Finding the biaxial strain in the (0001) plane that gives MoSe2 (P6_3/mmc) a chosen band gap

For MoSe2 (P6_3/mmc), a band gap of 0.81 eV is targeted, with a tolerance of 0.01 eV. The biaxial strain in the (0001) plane is varied, and each setting is calculated with PBE+D3(BJ) in VASP. The available runs cover the settings -2.4, -1.2, 0, +1.2 and +2.4 %. No other setting can be run.

Starting at 0 %, the calculation returns 0.73 eV. The first value falls below the target. A second run at -1.2 % is needed to find the direction, and it gives 0.76 eV. A linear estimate puts the target at roughly -3.2 %. The nearest setting, -2.4 %, gives 0.80 eV. The run at -2.4 % gives 0.80 eV, which meets the target. In total, three runs were needed.